**Searching crystals of space group I4_1/a that contain oxygen for a target mean nearest-neighbour distance**

One at a time, candidates from 12 crystals of space group I4_1/a that contain oxygen are calculated with PBE in VASP until one shows a mean nearest-neighbour distance of 1.91 Å, within 0.01 Å.

Below, each candidate is listed with its mean atomic mass, which is already known.

\begin{tabular}{lr}
\hline
candidate & mean atomic mass (u) \\
\hline
CaSeO4 & 30.5 \\
ScNbO4 & 33.6 \\
CaNi2O4 & 31.6 \\
LaNbO4 & 49.3 \\
HfTiO4 & 48.4 \\
YCrO4 & 34.1 \\
BaAu2O4 & 85.0 \\
NbO2 & 41.6 \\
TaO2 & 71.0 \\
YNbO4 & 41.0 \\
BaTeO4 & 54.8 \\
BaMoO4 & 49.5 \\
\hline
\end{tabular}

Previous results for crystals of space group I4_1/a that contain oxygen show mean atomic mass and mean nearest-neighbour distance rising mostly together, those with a higher mean atomic mass having a larger mean nearest-neighbour distance. This guides the selection.

The first candidate is CaSeO4, whose mean nearest-neighbour distance comes out as 1.81 Å.

Too low a result calls for a higher mean atomic mass. The choice falls on BaMoO4, whose mean atomic mass is 49.5 u, and it gives 1.95 Å.

The last two results, joined by a straight line, point to a mean atomic mass of about 44.1 u. The next candidate is NbO2, whose mean atomic mass of 41.6 u comes closest, and it gives 1.96 Å.

Against the rule of thumb, NbO2 moved the value away from the target. The mean atomic mass alone does not decide the result, and the search continues. To bring the value down, a crystal with a lower mean atomic mass is needed. CaNi2O4, with 31.6 u, gives 1.92 Å.

The result agrees with 1.91 Å within the tolerance, which identifies this crystal as the one sought.